Searching crystals of space group Pm that contain nitrogen for a chosen band gap

The question here is which of 13 crystals of space group Pm that contain nitrogen has a band gap of 5.382 eV, within 0.200 eV. The band gap is calculated one candidate at a time with LAK in VASP 6.6.1. The crystal structures used here had been relaxed beforehand with a different method, PBEsol. The table below lists the known mean atomic mass for each of the candidates.

```
candidate	mean atomic mass (u)
In3BN4	51.41
Ga2SbN	68.80
Al3BN4	18.47
Ti3CrCN3	31.20
Ge2SnN4	45.71
ZrHf3Si2N2	88.86
NbMo2CN2	54.14
CrMo3CN3	49.23
BaSnC2S2N2Cl2	44.31
HfSi3Ge2N8	37.15
Al4Ga3InN8	34.00
GaIn3N4	58.78
Si3Ge3N8	29.59
```

For crystals of space group Pm that contain nitrogen, previous calculations suggest that a higher mean atomic mass usually goes together with a smaller value of the band gap. The search made use of this trend.

For the first candidate, Ti3CrCN3, the calculated band gap is 0.000 eV. The value is too low. The next choice is therefore Al3BN4, which has a lower mean atomic mass of 18.47 u, and its result is 5.301 eV. This matches the target of 5.382 eV within the tolerance, so the search among the crystals ends here.